## Finding the pressure that gives Co4NiSi10 (Immm) a target mean nearest-neighbour distance

The study seeks the pressure at which Co4NiSi10 (Immm) has a mean nearest-neighbour distance of 2.306 Å, within 0.002 Å. We run SevenNet-0 in SevenNet to find it. Runs are available at 0, 2, 4 and 8 GPa and at no other setting.

A first calculation at 0 GPa gives 2.313 Å.
With the value too high, the study turns to the side that the physics favours, because pressure usually brings the atoms closer together. It runs 2 GPa and obtains 2.305 Å.
With this the search reaches 2.306 Å within the tolerance and stops.